**Searching crystals that contain tin for a given bulk modulus**

Here is the search for a bulk modulus of 168.7 GPa, within 6.0 GPa, among 12 crystals that contain tin. Each candidate was calculated in turn with PBEsol in GPAW.

I have listed the mean nearest-neighbour distance for every candidate below, as known from earlier calculations.

| candidate | structure | mean nearest-neighbour distance (Å) |
|---|---|---|
| TiSnPb2O6 | P4mm | 2.05 |
| SnPbTe2 | R-3m | 3.16 |
| RbSnAs | P6_3mc | 2.94 |
| CdSnAsP | I2_12_12_1 | 2.56 |
| Cs2SnI6 | Fm-3m | 3.14 |
| Ca6GeSnO2 | Fm-3m | 2.56 |
| Be2GeSnP4 | I-4 | 2.23 |
| SiSnC2 | R3m | 1.95 |
| SnPb2SeS2 | I4/mmm | 2.92 |
| Hf2GeSnO8 | Cmm2 | 1.98 |
| Ba6GeSnO2 | Fm-3m | 2.91 |
| Zn3Sn | Cu3Au type | 2.91 |

To choose, I relied on what earlier results show for crystals that contain tin: where the mean nearest-neighbour distance is larger, the bulk modulus is mostly lower.

I started with Ca6GeSnO2, which gave 61.4 GPa.

With the result too low, SiSnC2 came next because of its smaller mean nearest-neighbour distance (1.95 Å). It gave 169.9 GPa.

That puts it within the tolerance, so I stopped the search with this crystal.